# Locating the wanted band gap among crystals of space group C2/m

The search covers 12 crystals of space group C2/m and looks for a band gap of 5.380 eV within 0.200 eV. Each candidate is calculated in turn with HSE06@PBE in GPAW. Structure relaxation was done separately, with PBEsol.

The following table gives the mean atomic mass of every candidate, known in advance.

| candidate | mean atomic mass (u) |
|---|---|
| In2IBr | 109.11 |
| SiGe2SnO8 | 35.00 |
| Mg3Sb2 | 63.29 |
| K4AgAuAs2 | 76.38 |
| Bi4INO4 | 104.08 |
| Na2CaSnO4 | 33.60 |
| Pb5Se3S2 | 133.70 |
| Al6GaInN8 | 28.66 |
| NaLiAl2O4 | 18.49 |
| Na6I5Cl | 67.32 |
| KNbO3 | 36.00 |
| Li2MgGeO4 | 21.85 |

For crystals of space group C2/m, the band gap is mostly smaller where the mean atomic mass is higher, according to earlier results. The next candidate is chosen on this basis. First, Pb5Se3S2 is calculated. Its band gap is 0.584 eV. This is too low, so the next candidate has a lower mean atomic mass: Mg3Sb2, with 63.29 u. It gives 0.544 eV. Mg3Sb2 runs against the heuristic: its result lies further from the target. Other factors than mean atomic mass matter, so the search continues. To raise the result, NaLiAl2O4 is tried, with a lower mean atomic mass of 18.49 u. It gives 7.386 eV. A straight line through the last two results puts the target at a mean atomic mass of about 31.62 u. Of the remaining candidates, Na2CaSnO4 comes nearest (33.60 u) and gives 3.776 eV. From a straight line through the last two runs, the target lies near a mean atomic mass of 26.89 u. Al6GaInN8 (28.66 u) is nearest among the rest and gives 3.718 eV. The result for Al6GaInN8 moved away from the target, against the rule of thumb, so mean atomic mass is not all that counts. The search continues. To raise the result, Li2MgGeO4 is tried, with a lower mean atomic mass of 21.85 u. It gives 5.279 eV. The search stops here, since this crystal matches 5.380 eV.